## Screening crystals of two elements by effective hole mass

The aim is to find, among 9 crystals of two elements, one with an effective hole mass of 0.572 mₑ, within 0.010 mₑ. Candidates are calculated one by one with LDA in GPAW.

From earlier calculations, the candidates have the following band gaps:

```
candidate    structure  band gap (eV)
HfO2          fluorite           3.70
BeS           wurtzite           3.32
ZnS        zinc blende           2.15
SiO2            rutile           5.57
Y2Se3            P-3m1           0.93
MgS           wurtzite           3.36
GeC        zinc blende           1.58
SrS          rock salt           2.18
TiO2          fluorite           1.06
```

For crystals of two elements, earlier results show band gap and effective hole mass mostly rising together. A larger band gap therefore points to a larger effective hole mass.

The first run, on SiO2, yields 1.225 mₑ. A smaller band gap should lower the result, so SrS (2.18 eV) follows and gives 0.486 mₑ. The value falls short of the target, which points to a larger band gap. BeS, with 3.32 eV, gives 0.570 mₑ. This is the crystal the search was looking for.